This search asks at which pressure the lattice parameter c of GaInAsP (P3m1) reaches 6.6644 Å, within 0.0050 Å. PBEsol calculations in VASP 6.6.1 answer it. A run is possible at 0, 1, 2, 3 and 4 GPa, and at no setting in between or beyond.

At 0 GPa, the first calculation yields 6.7430 Å. The value so far is too high. Since pressure usually shortens the lattice parameters, the search moves to 2 GPa, which gives 6.6886 Å. A straight line through the two latest runs hits the target at roughly 2.9 GPa. At 3 GPa, the nearest available setting, the result is 6.6630 Å. With this result inside the tolerance, the search is complete.